At which biaxial strain in the (001) plane does the volume per atom of Ba2PdO3 (Immm) equal 16.2 Å³, within 0.1 Å³? Calculations with LDA in SIESTA settle it. Only -1.5, 0, +1.5 and +3 % can be used. Other settings are not available for runs.

At 0 %, the first calculation gives 16.6 Å³. So far the result is too high. Since stretching a crystal usually gives it more volume, the search moves to -1.5 %. That run gives 16.3 Å³. The result meets the target of 16.2 Å³ within the tolerance. The search stops after two runs.